## Ba2SrTi3O9 (Cmmm): setting the lattice parameter a by means of the pressure

The question is at which pressure the lattice parameter a of Ba2SrTi3O9 (Cmmm) reaches 5.458 Å, within 0.008 Å. Calculations with r2SCAN in VASP provide the answer. Calculations are available only at 0, 5, 10 and 20 GPa, so the search is confined to these settings.

The value obtained at 0 GPa, the starting point, is 5.618 Å. It is known that pressure usually shortens the lattice parameters. As the result so far was too high, the search continued with 5 GPa, yielding 5.570 Å. A straight line through the last two results reaches the target at about 16.7 GPa. The nearest available setting is 20 GPa, which gives 5.453 Å. This is close enough to the target of 5.458 Å, and the search ended after three runs.